We calculate the Young's modulus of 12 crystals of the NiAs type with MACE-MPA-0 in MACE, one candidate at a time, until one comes within 6.0 GPa of 85.1 GPa.

Each candidate's volume per atom is known from previous calculations and is listed below.

| candidate | volume per atom (Å³) |
|---|---|
| SmGd | 33.147 |
| LaAs | 30.032 |
| PtSb | 21.469 |
| PtPb | 23.037 |
| GaAs | 19.503 |
| PaN | 15.517 |
| SmY | 33.019 |
| NiSe | 15.590 |
| FePd | 14.074 |
| AuSn | 23.848 |
| NbSe | 17.567 |
| ZrC | 12.975 |

Previous results for crystals of the NiAs type show Young's modulus mostly decreasing as volume per atom increases, so the candidates are chosen with that in mind.

The first candidate is NbSe, and its Young's modulus comes out at 217.5 GPa. That is too high, so we move to a crystal with a larger volume per atom: LaAs, at 30.032 Å³. It gives 89.2 GPa. That matches 85.1 GPa within the tolerance, so this crystal is the one, found after two runs.